## Adjustment of biaxial strain in the (001) plane to reach a specified density for Al2NiRh (P4/mmm)

This search addresses the biaxial strain in the (001) plane at which Al2NiRh (P4/mmm) attains a density of 7.23 g/cm³ (tolerance 0.01 g/cm³), using VASP 6.6.1 at the PBEsol level. The search was confined to the discrete settings -3.6, -2.4, -1.2 and 0 %.

An initial run at 0 % yields 7.17 g/cm³.

Because stretching a crystal usually lowers its density and the current value was too low, −1.2 % was chosen for the next run, giving 7.23 g/cm³.

This result is within the tolerance, so the search was concluded.